Finding the biaxial strain in the (001) plane at which BiSCl (Pnma) has the minimum direct gap we want

The goal is a minimum direct gap of 2.252 eV for BiSCl (Pnma), within 0.006 eV. We look for the biaxial strain in the (001) plane that gives it. The runs use r2SCAN in VASP. The geometries were fixed in advance. They had been relaxed with r2SCAN+D3(BJ). The catch is that runs exist for -1, -0.5, 0, +0.5 and +1 % and for nothing in between.

At +0.5 %, the first run gives 2.224 eV. This falls short. One run cannot show the direction, so we check 0 %. It gives 2.253 eV. This is close enough to 2.252 eV. We are done, after two runs. Between the runs, interpolation gives about +0.017 % for a value of exactly 2.252 eV.